The task is to find the pressure at which the density of LiAl2Ni (Heusler) reaches 3.886 g/cm³, within 0.010 g/cm³. Calculations with PBE in VASP 6.6.1 answer it. Only 0, 2, 4 and 8 GPa can be used. Other settings are not available for runs.

A first calculation at 4 GPa gives 4.034 g/cm³.

So far the result is too high. Since pressure raises the density, the search moves to 2 GPa. That run gives 3.966 g/cm³.

The last two runs suggest, on a straight line, a setting of about −0.4 GPa. The nearest available one is 0 GPa. At 0 GPa, the value is 3.892 g/cm³.

The target is met. The search ends here, after three runs.